The task is to find the uniaxial strain along x at which WSe2 (P6_3/mmc) has a minimum direct gap of 1.48 eV, within 0.01 eV. The calculations use PBEsol in the unnamed plane-wave code. The available settings are limited to -3, -2.4, -1.8, -1.2, -0.6 and 0 %.

At 0 %, the first calculation gives 1.65 eV.
The first run used an end setting. Its result is too high. So the remaining candidates all lie on one side. The run at −1.8 % comes next. It yields 1.55 eV.
A linear estimate from the last two runs puts the target at about −3.06 %. The closest setting on offer is −3 %. It gives 1.48 eV.
This is within the tolerance. The search ends.

Below is every run from this search, earliest first.

| strain (%) | minimum direct gap (eV) |
|---|---|
| 0 | 1.65 |
| −1.8 | 1.55 |
| −3 | 1.48 |